Which biaxial strain in the (001) plane gives GaIn2As2P (Cm) a density of 5.298 g/cm³? The tolerance is 0.010 g/cm³. Runs with LDA in CP2K 2026.2 settle this. The permitted settings are -2, -1, 0, +1 and +2 %. Runs at other settings are not possible.

Starting at 0 % gives a value of 5.360 g/cm³.

It is known that stretching a crystal usually lowers its density. The value reached so far is too high. The next run therefore uses +1 %. Its result is 5.299 g/cm³. The result matches the target of 5.298 g/cm³ within the tolerance. The search stops after two runs.